Selecting from crystals that contain oxygen a crystal with a chosen Young's modulus

We now seek, among 12 crystals that contain oxygen, a crystal with a Young's modulus of 132.9 GPa, allowing 5.0 GPa. The Young's modulus is obtained with MACE-MPA-0 in MACE 0.3.16 for one candidate after another.

For each candidate, the volume per atom is already known from previous calculations, and the table below gathers them.

| candidate | structure | volume per atom (Å³) |
|---|---|---|
| CaNiO2 | R-3m | 11.5 |
| ScAlGa4In2O12 | P1 | 11.9 |
| ZrTiV2O8 | P1 | 11.1 |
| Mg4CoO5 | Immm | 9.8 |
| Sc6In2O | Fm-3m | 20.4 |
| BaSr5O6 | P-62m | 18.2 |
| Ca4ZnO5 | I4/mmm | 13.4 |
| CaZnO2 | I4_1/amd | 12.2 |
| BaNbPO2 | P4/mmm | 17.6 |
| Ba2ScTaO6 | Amm2 | 14.6 |
| ScTaSi2O8 | I-4m2 | 10.8 |
| SnPbBiSbCl2O4 | Amm2 | 19.9 |

Earlier results for crystals that contain oxygen show that those with a larger volume per atom mostly have a lower Young's modulus. This guides the choice of the next candidate. The first candidate is ZrTiV2O8, whose Young's modulus comes out as 165.7 GPa. Since the value is too high, the next candidate is Ca4ZnO5, with a larger volume per atom of 13.4 Å³. Its result is 179.5 GPa. With Ca4ZnO5 the value moved the wrong way. The volume per atom guides the search, but it does not decide everything, and we carry on. To bring the value down, we move to a larger volume per atom and take BaNbPO2, at 17.6 Å³. The calculation gives 129.9 GPa. BaNbPO2 meets the target with 129.9 GPa, after three runs.